Biaxial strain in the (111) plane and the volume per atom of CdS (zinc blende)

Calculations with PBEsol in Quantum ESPRESSO are used to locate the biaxial strain in the (111) plane at which the volume per atom of CdS (zinc blende) equals 24.63 Å³ to within 0.03 Å³. Runs are available only at -2.25, -1.5, -0.75 and 0 %.

We begin at 0 % and obtain 24.83 Å³. The result so far is too high. Since stretching a crystal usually gives it more volume, the next run uses -0.75 %, which gives 24.61 Å³. This meets the target of 24.63 Å³ within the allowed deviation. No further runs are needed. By interpolation between runs, a value of exactly 24.63 Å³ corresponds to about -0.682 %.